We are looking for a crystal among 10 crystals of space group R32 whose band gap is 0.976 eV, give or take 0.200 eV. Each candidate is calculated separately with LDA in GPAW. Before running these calculations, we relaxed all structures with PBEsol.

Each candidate comes with a known mean atomic mass, listed below.

| candidate | mean atomic mass (u) |
|---|---|
| GeO2 | 34.88 |
| KBe2BO3F2 | 17.10 |
| Co5Pd | 66.85 |
| KLiBi2O6 | 56.00 |
| CsBe2BO3F2 | 27.53 |
| BaTiAl2O6 | 33.52 |
| ZnAu5 | 175.04 |
| AlGaO3 | 28.94 |
| ZnSnO3 | 46.42 |
| ScAl2InO6 | 30.97 |

We can use a trend from earlier results here. For crystals of space group R32, those with a higher mean atomic mass mostly have a smaller band gap.

We start with CsBe2BO3F2, which gives 5.825 eV. We are above the target. The next crystal, ZnAu5, has a higher mean atomic mass (175.04 u) and gives 0.000 eV. Since the result is too low, the next candidate should have a lower mean atomic mass. We take Co5Pd (66.85 u) and get 0.000 eV. Too low. We pick ZnSnO3, whose mean atomic mass is lower at 46.42 u, and obtain 1.103 eV. Its value is close enough to 0.976 eV, which makes it the crystal we wanted. The search took four runs.